Calculations with LDA, performed with CP2K, are used to establish at which thickness of a film with (10-10) faces the ionisation energy of TiSiC2 (P6_3mc) comes to 5.4 eV within 0.1 eV. The structures used here had previously been relaxed with PBE. The settings open to calculation are restricted to 5.6, 8.4, 11.2 and 14 Å.

A first calculation is made at 14 Å, giving 5.0 eV. The first run was made at the outermost setting available, and the value it gave lies below the target. Only settings on one side therefore remain, and the next run is made at 8.4 Å, which gives 5.2 eV. The target has been approached but not reached, and the next run is accordingly made further on, at 5.6 Å. The result is 5.4 eV. The tolerance is thereby met, and no further runs are needed.

A summary of every run described so far is provided below, with the runs listed in the order in which they were made.

<table>
<tr><th>thickness (Å)</th><th>ionisation energy (eV)</th></tr>
<tr><td>14</td><td>5.0</td></tr>
<tr><td>8.4</td><td>5.2</td></tr>
<tr><td>5.6</td><td>5.4</td></tr>
</table>